**The shear modulus of crystals that contain aluminium and the search for a given value**

The question was which of 17 crystals that contain aluminium has a shear modulus of 36 GPa, within 3 GPa. The shear modulus had to be calculated with PET-OMAD-S in UPET for one candidate at a time.

From earlier calculations, the volume per atom of every candidate is already known. The values are as follows.

\begin{tabular}{lr}
\hline
candidate & volume per atom (Å³) \\
\hline
TiTaAl6 (Cmmm) & 15.6 \\
AlIn5Sb4As2 (Pm) & 31.4 \\
AlB2SbP2 (I-4m2) & 16.3 \\
Li4Al2CdPd (R3m) & 15.1 \\
Hf3VAlSi3 (Pm) & 16.3 \\
Al2CuAg (Cm) & 14.7 \\
YAl2Si2 (P-3m1) & 19.6 \\
Nb6AlP (Pm-3) & 16.3 \\
ScAl2GaIn2N6 (Cm) & 12.7 \\
Li3Al2 (R-3m) & 15.9 \\
AlTlHgTe4 (I-4) & 33.0 \\
AlInB3N5 (Cm) & 8.2 \\
AlIn7N8 (Pm) & 14.8 \\
Al5Sb3As2 (Imm2) & 26.5 \\
Ti2Al5Mo (Pmm2) & 15.3 \\
TiAlAu2 (Heusler) & 16.2 \\
Al5Mo (P6\_322) & 15.1 \\
\hline
\end{tabular}

The search was guided by a trend seen in earlier results for crystals that contain aluminium, namely that a larger volume per atom mostly comes with a lower shear modulus. The first candidate was AlIn5Sb4As2, for which the shear modulus came out as 22 GPa. The result being too low, the next candidate was Al5Sb3As2, which has a smaller volume per atom (26.5 Å³). It gave 31 GPa. Since this falls short of the target, I turned to a crystal with a smaller volume per atom, namely YAl2Si2 (19.6 Å³), and obtained 38 GPa. This is the crystal sought. The search took three runs in total.